### On the biaxial strain in the (001) plane required for a given volume per atom of VPtTe4 (P2/m)

The task is to find the biaxial strain in the (001) plane at which the volume per atom of VPtTe4 (P2/m) reaches 24.12 Å³, within 0.04 Å³. This is answered by calculations with PBE+D3(BJ) in GPAW. A run may be performed at each of the settings -2, -1, 0, +1 and +2 %, but at no other setting.

At +1 %, the first calculation yields 24.78 Å³. It is known that stretching a crystal usually gives it more volume. As the value so far is too high, the next setting lies on the side this indicates, and the run at 0 % gives 24.56 Å³. A linear estimate from the last two results places the target at about −2.0 %. The closest setting available, −2 %, gives 24.11 Å³. This is within the tolerance, and the search ends here.

The runs described above are listed in the table below, in the order in which they were carried out.

\begin{tabular}{lr}
\hline
strain (\%) & volume per atom (Å³) \\
\hline
1 & 24.78 \\
0 & 24.56 \\
-2 & 24.11 \\
\hline
\end{tabular}